## Screening crystals that contain aluminium for a given band gap

This section searches 11 crystals that contain aluminium for a crystal with a band gap of 4.4 eV, allowing a deviation of 0.2 eV. Calculations with HSE06 in VASP 6.6.1 are carried out for one candidate after another. Structural relaxation was done separately, with PBEsol, before the properties were calculated. Each candidate's mean atomic mass is known beforehand and appears in the following table.

| candidate | mean atomic mass (u) |
|---|---|
| Al2InF9 (P4/mmm) | 28 |
| ScAl2B3N6 (P31m) | 18 |
| Al2BAs3 (P3m1) | 48 |
| Al6SbAs4P (Cm) | 51 |
| ScAlInN3 (P3m1) | 38 |
| GaAlN2 (Pmc2_1) | 31 |
| Zn3Al3As2PS3 (Cm) | 46 |
| ScAlCu2O4 (P2/m) | 33 |
| AlIn3N4 (Pm) | 53 |
| AlIn3Sb3P (R3m) | 96 |
| Al2GaSb2P (P3m1) | 66 |

Earlier results for crystals that contain aluminium indicate that the mean atomic mass and the band gap mostly move in opposite directions. Candidates with a higher mean atomic mass are therefore expected to have a smaller band gap.

1. For the first candidate, ScAlCu2O4, the calculated band gap is 3.4 eV.
2. The result lies below the target, so the search turns to ScAl2B3N6, whose mean atomic mass of 18 u is lower. Its calculated value is 4.9 eV.
3. The last two results, joined by a straight line, indicate a mean atomic mass of about 23 u. The next candidate is therefore Al2InF9, whose mean atomic mass of 28 u is closest, and the calculation gives 7.0 eV.
4. With Al2InF9, the result moves away from the target rather than toward it. The mean atomic mass is evidently not all that counts, and further candidates are needed. Since the result is above the target, a crystal with a higher mean atomic mass is chosen next. This is GaAlN2, whose mean atomic mass is 31 u, and its result is 4.4 eV.

This crystal meets the target of 4.4 eV within the tolerance, and the search ends after four runs.